# Tuning the maximum zone-centre phonon frequency without LO shift of BAsC2 (Pmm2) by biaxial strain in the (100) plane

Calculations with PBEsol, carried out in VASP 6.6.1, are used to find the biaxial strain in the (100) plane at which BAsC2 (Pmm2) has a maximum zone-centre phonon frequency without LO shift of 996.76 cm⁻¹, to within 5.00 cm⁻¹. At settings other than -1, 0, +1 and +2 %, no runs could be done.

The calculation at 0 % serves as a starting point and gives 965.92 cm⁻¹. As the value is too low and its dependence on the setting is not yet known, a second calculation is performed at +1 %. It yields 932.41 cm⁻¹.

A straight line fitted through the two latest points meets the target near −0.9 %. The closest setting available, −1 %, yields 1000.18 cm⁻¹. This lies within the tolerance, and the search ends after three runs.